The aim of this search is to find the number of layers at which the minimum direct gap of MoSe2 (R3m) reaches 1.65 eV, within 0.01 eV. The question is answered with r2SCAN+rVV10 calculations in VASP 6.6.1. Before these calculations, the structures were relaxed with a different method, PBE+D3(BJ). For this question, the available settings are 1, 2, 3 and 4 layers. Runs at any setting in between cannot be made.

The initial run is made at 2 layers and gives 1.58 eV. Because the result is too low and a single run cannot reveal the direction to take, a further calculation follows at 3 layers. It gives 1.51 eV. The direction of the last step was wrong, and so the next setting is taken on the other side. At 1 layer, the calculation gives 1.66 eV. This is within the tolerance, and the search ends here after three runs.